Screening films that contain aluminium for electron affinity

Which of 9 films that contain aluminium has an electron affinity of 4.016 eV, within 0.030 eV? The electron affinity is calculated with PBEsol in GPAW 26.7.0, one candidate at a time. Earlier calculations provide the band gap of all candidates. They are listed here.

| candidate | crystal structure | film | band gap (eV) |
|---|---|---|---|
| AlCuTe2(110) | I-42d | 4.2 Å | 1.7 |
| AlGa2As3(010) | Imm2 | 18.1 Å | 0.8 |
| Al3Sb2As(11-20) | P3m1 | 8.5 Å | 0.7 |
| AlN(001) | rock salt | 12.2 Å | 3.4 |
| AlIn3As2P2(010) | Cm | 4.1 Å | 1.7 |
| Al2O3(10-11) | R-3c | 3.9 Å | 3.4 |
| GaAlAs2(11-20) | R3m | 10.0 Å | 0.7 |
| Al3Sb2P(110) | Cmc2_1 | 12.5 Å | 1.2 |
| AlBAsN(11-20) | R3m | 4.9 Å | 0.3 |

For films that contain aluminium, earlier results link the band gap to the electron affinity: where the band gap is larger, the electron affinity is mostly smaller. The choice of candidates follows this. First, Al2O3(10-11) is calculated: 3.626 eV. With the value too low, the next candidate is AlCuTe2(110), with a smaller band gap (1.7 eV). It yields 3.736 eV. The target lies above this value, so AlGa2As3(010), at a smaller band gap of 0.8 eV, is calculated next: 4.298 eV. A straight line through the last two results puts the target at a band gap of about 1.3 eV. Al3Sb2P(110) comes nearest among those left, at 1.2 eV, and gives 3.971 eV. Closest result: Al3Sb2P(110), with 3.971 eV. According to the results and the search rule, the wanted band gap lies between 0.8 eV and 1.2 eV. None of the untried candidates has a value there.